This search concerns CaZr2PbO6 (Amm2). We want its lattice parameter a to come to 4.073 Å, within 0.001 Å, by choosing the pressure. Each setting is calculated with PBEsol in Quantum ESPRESSO. The runs are limited to 0, 4, 8 and 16 GPa.

The first run is at 0 GPa. It gives 4.080 Å.

The result so far is too high. We know that pressure usually shortens the lattice parameters. So the next run uses 4 GPa. It gives 4.073 Å. This value is close enough to the target. No further runs are needed.